The question for this part of the work was which of 11 crystals of space group P-62m that contain titanium reaches a density of states near the Fermi level of 0.646 states/eV per atom, within 0.020 states/eV per atom. We answered it with HSE06 calculations in the unnamed code, one candidate after another. We took the crystal structures as relaxed earlier with r2SCAN. The mean atomic mass of every candidate is already known and is listed in the table below.

```
candidate    mean atomic mass (u)
ZrTi5                          55
ScTi5                          47
Ti5V                           48
TiNiGe                         60
Zr3Ti3SiGe2                    66
ZrTiGe                         71
Ti5Nb                          55
TiPdGe                         76
TiRuGe                         74
TiVGe                          57
Ti5Ta                          70
```

Within crystals of space group P-62m that contain titanium, earlier results show the mean atomic mass and the density of states near the Fermi level moving in opposite directions for the most part, with a higher mean atomic mass mostly meaning a lower density of states near the Fermi level, and this informed the order of the search.

For Ti5V, the first candidate, the density of states near the Fermi level turned out to be 0.985 states/eV per atom. Since the value lay above the target, the next candidate was TiVGe, which has a higher mean atomic mass of 57 u, and its calculation returned 0.514 states/eV per atom. The result was too low. We therefore chose a candidate with a lower mean atomic mass, ZrTi5 with 55 u, and obtained 0.640 states/eV per atom. This is the crystal that was sought, so the search ended here after three runs.